Finding a target Young's modulus among crystals of space group C2/m

Goal: a Young's modulus of 29.8 GPa, to within 2.0 GPa. The candidates are 12 crystals of space group C2/m. PET-OMat-S+D3(BJ) calculations in UPET 0.3.1 are run for one at a time.

Earlier calculations give the volume per atom of each candidate. The table lists them.

| candidate | volume per atom (Å³) |
|---|---|
| InSe | 25.28 |
| ZrHfS4 | 21.66 |
| Ag2BiPS4 | 19.19 |
| Sb2TeSe2 | 28.20 |
| GaAuBr4 | 28.76 |
| Bi4AsTe4Br | 32.00 |
| Ag2BiAsS4 | 19.91 |
| Cd2HgCl6 | 25.54 |
| ZrHf2S6 | 21.60 |
| InS | 22.44 |
| Ag2BiSbS4 | 21.01 |
| Sb2TeSeS | 27.42 |

For crystals of space group C2/m, earlier results help. When the volume per atom is larger, the Young's modulus is mostly lower. The choice follows this trend.

The search begins with Cd2HgCl6. It gives 21.9 GPa.

The value is below the target. Next is InS, with a smaller volume per atom of 22.44 Å³. It gives 42.8 GPa.

Linear estimate: volume per atom near 24.37 Å³. Of the remaining crystals, InSe is closest (25.28 Å³). The calculation gives 31.1 GPa.

It meets the tolerance. This crystal is the answer, found after three runs.